My target is a minimum direct gap of 1.634 eV for MgCu2SiSe2S2 (Fmm2), with a tolerance of 0.007 eV. I vary the strain along [010] under uniaxial stress and calculate each setting with r2SCAN in the unnamed plane-wave code. I can only run calculations at the following settings: 0, +1, +2 and +3 %.

I started at 0 %, which gives 1.670 eV. Since the first value, taken at one end of the available settings, was too high, the remaining candidates all lie on a single side. Next comes +1 %, and it gives 1.634 eV. With that, the target of 1.634 eV is met within the tolerance, after two runs in total.